### Finding the share of Ge replaced by Sb that gives SiGe2 (I-4m2) a chosen distance to the site's neighbours

What share of Ge replaced by Sb brings the distance to the site's neighbours of SiGe2 (I-4m2) to 2.6205 Å? We accept anything within 0.0060 Å and find it with r2SCAN calculations in VASP 6.6.1. The list of possible settings is short: 0, 5, 12.5 and 25 %. Nothing outside that list can be run.

We begin at 0 %, which gives 2.4091 Å.
Starting at the edge of the available settings gave a value below what we want. Nothing lies past that edge, so the search can only continue inward, with 12.5 %. That run gives 2.6060 Å.
Closer, but not there yet. Going further, to 25 %, gives 2.6206 Å.
This result is close enough to the target of 2.6205 Å, which ends the search.
An interpolation between the runs suggests that exactly 2.6205 Å is reached at about 24.91 %.